Finding the biaxial strain in the (100) plane at which HfSi5Ge2C4 (Pmm2) reaches a set mean nearest-neighbour distance

For HfSi5Ge2C4 (Pmm2) I look for the biaxial strain in the (100) plane that brings the mean nearest-neighbour distance to 2.0271 Å, give or take 0.0020 Å, using PET-MAD-S 1.6 in UPET. My calculations are restricted to -1.6, -0.8, 0, +0.8 and +1.6 %, so the answer has to come from those runs.

At 0 % the first run gives 2.0437 Å. Stretching a crystal usually moves its atoms apart. With the current value too high, that points me to -0.8 %, and the run there gives 2.0356 Å. A straight line through the last two runs reaches the target at about -1.64 %. The nearest available setting is -1.6 %, which gives 2.0263 Å. That is inside the tolerance, and I need no further runs.